Our goal: tune the pressure until the minimum optical phonon frequency of ZnPt (P4/mmm) comes to 153 cm⁻¹, to within 1 cm⁻¹. Each run is a PBE calculation done in GPAW. The settings we can run are 0, 3, 6, 9 and 12 GPa, and those are the only ones available to us.

First we try 12 GPa. The result is 172 cm⁻¹. Since the first run sat at one end of the range and its value was already too high, there is only one direction left to go. So we move to 9 GPa, which gives 167 cm⁻¹. If we draw a straight line through the last two points, it hits the target near 0.6 GPa. So we run at 0 GPa, the closest available setting, and get 146 cm⁻¹. From the last two runs, a linear estimate says about 3.0 GPa. We go to 3 GPa, as close as we can get, and the result is 153 cm⁻¹. That falls within the tolerance, so we are done.

Every run mentioned so far appears in the table below, earliest first.

```
pressure (GPa)  min. optical phonon at Γ (cm⁻¹)
12                                          172
9                                           167
0                                           146
3                                           153
```